The question is at which biaxial strain in the plane normal to [001] the minimum direct gap of MoS2 (3R-MoS2 type) comes to 2.21 eV, within 0.03 eV. It is settled by r2SCAN+rVV10 calculations run in the unnamed code. Possible settings: -4.13, -3.33, -1.86, 0 and +4.24 % only.

The first run, at 0 %, gives 1.79 eV.

Too low. With one point the direction is unknown, so the next run is at +4.24 %, giving 1.36 eV.

By a straight line through the last two points, the target lies at about −4.14 %. The run at −4.13 %, the closest setting available, gives 2.30 eV.

A linear estimate from the last two runs points to about −3.33 %. The closest available setting, −3.33 %, gives 2.23 eV.

Close enough to 2.21 eV, and the search stops here.